## Crystals that contain niobium: a search on minimum direct gap

Which of 14 crystals that contain niobium gives a minimum direct gap of 2.930 eV? We accept results within 0.100 eV. Calculations use PBE in VASP, one candidate at a time.

Earlier calculations give the mean nearest-neighbour distance of each candidate. The table below lists them.

```
candidate            mean nearest-neighbour distance (Å)
K2NaNb3Se9 (P3m1)                                   2.63
Rb3NbSe4 (I-42m)                                    2.80
TaNbAg2S6 (Pmc2_1)                                  2.39
Ta3NbO10 (Pmm2)                                     1.94
NbO2 (I4_1/a)                                       1.96
NbAlO4 (I4_1/a)                                     1.83
K2TaNbO6 (Pmm2)                                     2.12
Nb2O5 (Pmmn)                                        1.86
Ba2LaNbO6 (Amm2)                                    2.16
LaNbPb2O6 (Amm2)                                    2.09
NbVS5 (Pmn2_1)                                      2.19
LiNbO3 (P4/mbm)                                     2.06
Sr2NbSbO6 (Pmm2)                                    2.07
Li2Nb2CdO7 (I4/mmm)                                 2.04
```

For crystals that contain niobium, earlier results link mean nearest-neighbour distance and minimum direct gap. As the mean nearest-neighbour distance rises, the minimum direct gap usually falls. The choice follows that link.

1. First up is NbO2, with a minimum direct gap of 0.532 eV.
2. This is too low. So we pick a crystal with a smaller mean nearest-neighbour distance: NbAlO4, at 1.83 Å. It gives 3.049 eV.
3. Drawing a straight line through the last two results gives a mean nearest-neighbour distance of about 1.84 Å. We pick Nb2O5, whose mean nearest-neighbour distance of 1.86 Å is closest. It gives 2.942 eV.

This is the crystal the search was after. It took three runs to find it.